### Tuning the density of MgZnO2 (R3m) by biaxial strain in the (0001) plane

This section determines, by calculation with r2SCAN in the unnamed plane-wave code, the biaxial strain in the (0001) plane that gives MgZnO2 (R3m) a density of 4.348 g/cm³ to within 0.010 g/cm³. At settings other than -1.2, 0, +1.2 and +2.4 %, no runs could be done.

A first run is made at 0 %. It gives 4.277 g/cm³.

The current result is too low, and stretching a crystal usually lowers its density. This fixes the side on which the next setting is chosen. At −1.2 % the calculation gives 4.344 g/cm³. The deviation from the target is now within the tolerance, and the search is concluded.